For Si3Sn (R3m), the strain along [0001] under uniaxial stress giving a density of 3.529 g/cm³ within 0.007 g/cm³ is searched for, using SCAN as implemented in VASP. The settings considered here are restricted to -3, -1.5, 0, +1.5 and +3 %.

The search is begun at 0 %, where 3.599 g/cm³ is found. It is known that stretching a crystal usually lowers its density. With the current value too high, the calculation was therefore repeated at +3 %, which yielded 3.529 g/cm³. The target is thus reached within the tolerance, and the search was completed after two runs.